This search looked for the share of S replaced by Se that brought the longitudinal speed of sound of TaSN (P4/nmm) to 5.15 km/s, within 0.03 km/s, using PBEsol calculations in the unnamed plane-wave code. The calculations could be set up only at the following settings: 0, 25, 50, 75 and 100 %.

At 100 %, the first result was 5.07 km/s. Because the first run had already used an extreme setting and its value was too low, the search could only move in one direction. The next run used 50 %, which gave 5.27 km/s. A straight line through the last two runs reached the target at about 80 %. The nearest available setting was 75 %, which gave 5.17 km/s. Since this lay within the tolerance, the search was complete.